**Search over pressure for a wanted lattice parameter c of ZnS (wurtzite)**

The question was at which pressure the lattice parameter c of ZnS (wurtzite) reaches 6.1478 Å, within 0.0060 Å. It was answered by calculations with Stillinger-Weber in LAMMPS 22 Jul 2025. Calculations are restricted to the settings 0, 2.5, 5 and 7.5 GPa, and no others can be run.

A first run was made at 0 GPa and gave 6.2427 Å. So far the value is too high. The next setting, 2.5 GPa, was picked on the side indicated by the fact that pressure usually shortens the lattice parameters, and it gave 6.1872 Å.

A straight line through the last two results gives about 4.3 GPa for the target. The nearest available setting is 5 GPa, which gave 6.1490 Å. At 5 GPa, the value of 6.1490 Å meets the target. The search took three runs.

Below, each of the runs is listed in the order in which it was done.

\begin{tabular}{lr}
\hline
pressure (GPa) & c (Å) \\
\hline
0 & 6.2427 \\
2.5 & 6.1872 \\
5 & 6.1490 \\
\hline
\end{tabular}